### The share of Ge replaced by Si that gives ZnGeO3 (R3c) a chosen band gap

At which share of Ge replaced by Si does ZnGeO3 (R3c) have a band gap of 2.811 eV, to within 0.100 eV? We address this with r2SCAN calculations in the unnamed code. Only the settings 0, 25, 75 and 100 % were available for the runs.

A first calculation at 0 % returns 2.455 eV. Since the first setting lies at one end of the range, a result that is too low leaves only one side open. The search moves to 75 %. This run gives 3.949 eV. A linear estimate from the last two points puts the target near 18 %. We run at 25 %, the closest setting available. The result is 2.874 eV. The tolerance is met, and the search stops after three runs.

The following table repeats each run from the text above in sequence.

```
share replaced (%)  band gap (eV)
0                           2.455
75                          3.949
25                          2.874
```